# Searching films that contain oxygen for a target electron affinity

Among 13 films that contain oxygen, one with an electron affinity of 4.431 eV is sought. The tolerance is 0.080 eV. Candidates are calculated one after the other with r2SCAN in the unnamed code. The geometries were not relaxed in these runs. They had been relaxed with PBEsol before. The table below shows the band gap for each candidate. These values come from earlier calculations.

| candidate | crystal structure | film | band gap (eV) |
|---|---|---|---|
| MgZnO2(11-20) | P3m1 | 8.2 Å | 2.459 |
| TiSiN2O(010) | Cc | 8.7 Å | 2.099 |
| Ta2O5(010) | Pmmn | 19.5 Å | 1.455 |
| Cu2O(111) | Pn-3m | 7.3 Å | 0.806 |
| Bi2SeO2(100) | I4/mmm | 3.9 Å | 1.865 |
| HfVO4(100) | P2_1 | 4.8 Å | 0.793 |
| Ti3O5(001) | Cmcm | 5.0 Å | 1.206 |
| Sc2Si2O7(110) | C2/m | 15.2 Å | 4.674 |
| ScZnInO4(11-20) | R3m | 5.1 Å | 2.214 |
| SrTaNO2(010) | Pmc2_1 | 5.7 Å | 3.096 |
| Ag2O(111) | Pn-3m | 8.1 Å | 0.769 |
| Cd2H2BrClO2(11-20) | P3m1 | 5.5 Å | 3.226 |
| RuWO4(100) | P-42_1m | 9.5 Å | 0.218 |

Earlier results cover films that contain oxygen. In them, a smaller electron affinity usually accompanies a larger band gap. That trend guides which candidate comes next. A first calculation for SrTaNO2(010) gives 0.689 eV. Too low. The next pick is RuWO4(100), whose band gap is smaller, at 0.218 eV. The result is 5.578 eV. Linear estimate: the target lies at a band gap of about 0.893 eV. Among those left, Cu2O(111) is closest, with 0.806 eV. It gives 4.056 eV. The last two results define a straight line. It reaches the target at a band gap of roughly 0.661 eV. Ag2O(111), at 0.769 eV, is the nearest remaining crystal. It yields 4.369 eV. This crystal is the one sought. The search ends.